## The biaxial strain in its plane that gives Sb2TeSe2 (single layer) a chosen film height

This entry records a search for the biaxial strain in its plane at which Sb2TeSe2 (single layer) attains a film height of 6.86 Å to within 0.02 Å, using rev-vdW-DF2 in CP2K. Calculations for this entry are available only at 0, +1.5, +3 and +4.5 %.

The search begins at +4.5 %, where the result is 6.77 Å. The opening run sat at the end of the available range and fell short of the target. Only one direction is left to try, so +1.5 % follows, with a result of 6.97 Å. Taking a straight line through the previous two runs, the target falls at about +3.1 %, and the closest setting that can be used, +3 %, produces 6.87 Å. The value is close enough to the target of 6.86 Å, which ends the search after three runs.